Calculations with PBEsol in GPAW 26.7.0 are carried out on 10 crystals of three elements, one at a time, to find one with a minimum direct gap of 2.2 eV, within 0.1 eV. The volume per atom of each candidate is known from earlier calculations and is listed below.

```
candidate         structure  volume per atom (Å³)
Na3GaF6               Fm-3m                 13.46
YAlSe3                  R32                 24.17
BeCd2S3                P3m1                 20.98
Sr3SeO2              I4/mmm                 22.03
ScAlN2                 R-3m                  9.75
K3AuO                 Pm-3m                 28.03
KBaH3      cubic perovskite                 19.88
LuTaO4                 P2/c                 11.78
Al4As3P               P-43m                 22.33
Mg8Te7Se               Pmm2                 32.33
```

The selection of candidates is guided by earlier results for crystals of three elements, in which a larger volume per atom mostly goes with a smaller minimum direct gap.

The first candidate is ScAlN2, whose minimum direct gap comes out as 2.5 eV. This is too high, so a crystal with a larger volume per atom is chosen next: LuTaO4, with a volume per atom of 11.78 Å³. It gives 4.3 eV. The result for LuTaO4 moved away from the target, contrary to the rule of thumb, which shows that the volume per atom is not the only factor. The search continues. Since the result exceeds the target, the next candidate should have a larger volume per atom. Sr3SeO2, at 22.03 Å³, is selected and yields 2.3 eV. This crystal is therefore the one sought, and the search ends after three runs.